Screening crystals of space group Pmmm that contain selenium by Young's modulus

Which of 11 crystals of space group Pmmm that contain selenium has a Young's modulus of 51 GPa, within 3 GPa? We calculate the Young's modulus with MACE-MPA-0 in MACE 0.3.16, one candidate at a time.

From earlier calculations, each candidate has the following volume per atom:

```
candidate	volume per atom (Å³)
Sc2ZrAs2SeS	22.0
Sn4Se3S	27.1
Cd4TeSe2S	24.3
Sn2Pb2Te3Se	32.9
Sc2ZrAs2Se2	22.6
Ca3GeSe4	25.8
Pb4Se3S	29.5
Ge2Pb2Te3Se	30.4
Cd4Se3S	23.0
Ca3SnSe4	27.1
Mg2Pb2Te3Se	30.1
```

The choice follows a trend seen in earlier results for crystals of space group Pmmm that contain selenium. Those with a larger volume per atom mostly have a lower Young's modulus.

The first candidate is Cd4TeSe2S. It gives 60 GPa. That is too high, so we turn to a crystal with a larger volume per atom: Ca3GeSe4, with 25.8 Å³. It gives 79 GPa. Ca3GeSe4 goes the wrong way. The rule of thumb fails here, and other factors besides the volume per atom matter. Since the value lies above the target, we move to a larger volume per atom and take Mg2Pb2Te3Se, at 30.1 Å³. It yields 57 GPa. A linear estimate from the last two results points to a volume per atom of about 31.3 Å³. We take Ge2Pb2Te3Se, at 30.4 Å³ the closest remaining candidate, and obtain 62 GPa. Against the rule of thumb, Ge2Pb2Te3Se leaves us further from the target, which shows the limits of the volume per atom as a guide. Since the value lies above the target, we move to a larger volume per atom and take Sn2Pb2Te3Se, at 32.9 Å³. It yields 52 GPa. That value matches the target, 51 GPa, and the search ends after five runs.